## Mean nearest-neighbour distance of ZrHfCN (P4/mmm) as a function of pressure

Calculations with PBEsol, carried out in the unnamed code, are used to find the pressure that brings the mean nearest-neighbour distance of ZrHfCN (P4/mmm) to 2.2892 Å, within 0.0006 Å. Runs exist for 0, 1.5, 3 and 4.5 GPa only.

The search begins at 3 GPa, with a result of 2.2805 Å. At this point the value is too low. From physics, pressure usually brings the atoms closer together, so 0 GPa comes next, with a result of 2.2889 Å. That result meets the target of 2.2892 Å within the tolerance, so no further runs are needed.